The aim was to find the thickness of a hydrogen-capped film with (10-10) faces for which the electron affinity of SnC (wurtzite) equals 2.21 eV within 0.01 eV. All runs used LDA in CP2K. Structural relaxation had been carried out beforehand using PBEsol. Calculations are available only at the following settings: 6.1, 9.2, 12.3 and 15.4 Å.

The first setting, 15.4 Å, gives a value of 2.29 eV. A value above the target at the limiting setting restricted the search to the settings on the opposite side. Accordingly, 12.3 Å was chosen for the second run, and it gave 2.26 eV. The last step went in the right direction but not far enough, so the next run was made further on, at 6.1 Å. It gives 2.09 eV. The target lies between the results at 6.1 Å and 12.3 Å, so the next run was made at 9.2 Å. It gives 2.21 eV. This agrees with the target of 2.21 eV within the tolerance, and the search ends after four runs.